### Search over thickness of a film with (110) faces for a target minimum direct gap of RbCl (CsCl type)

The aim was to find the thickness of a film with (110) faces at which the minimum direct gap of RbCl (CsCl type) reached 5.13 eV, within 0.01 eV. Each run was an LAK calculation in VASP 6.6.1. Relaxed structures were taken from prior PBEsol calculations. Only 8.2, 11, 13.7 and 16.5 Å were available as settings for the runs.

A first run was made at 16.5 Å, giving 5.17 eV. Starting from an extreme setting gave a value that was too high. With every remaining setting on one side, 13.7 Å was tried next, and the result was 5.15 eV. The last step went the right way but not far enough, so the next run was at 11 Å, further on. It gave 5.13 eV. The run at 11 Å gave 5.13 eV, close enough to 5.13 eV, so no further runs were made. The search took three runs.